**Screening crystals of space group P3m1 for a given density**

The aim is to find which of 10 crystals of space group P3m1 has a density of 6.4 g/cm³, within 0.2 g/cm³. The density is calculated for one candidate at a time with PBEsol in VASP 6.6.1. Known values of mean atomic mass for each candidate are given in the table.

```
candidate    mean atomic mass (u)
Cd5HgSe2S4                     87
In3AsN2                        75
YAl3N4                         28
Zn3SeC                         57
ScGaO3                         33
NbCrGe                         73
Mg3Cd3Se5S                     70
Mn3Ni2PtSb3                    94
HfWN2                          98
Zn5Hg3SeS7                     77
```

Earlier results for crystals of space group P3m1 show that those with a higher mean atomic mass mostly have a higher density. This was used to guide the choice. HfWN2 is calculated first. Its density is 12.5 g/cm³. Because the result is too high, ScGaO3 is calculated next, as its mean atomic mass of 33 u is lower. It gives 4.9 g/cm³. The value is below the target, and Zn3SeC, with a higher mean atomic mass of 57 u, is tried next. It gives 6.5 g/cm³. The search ends here, as this crystal fits the target. In total, three runs were made.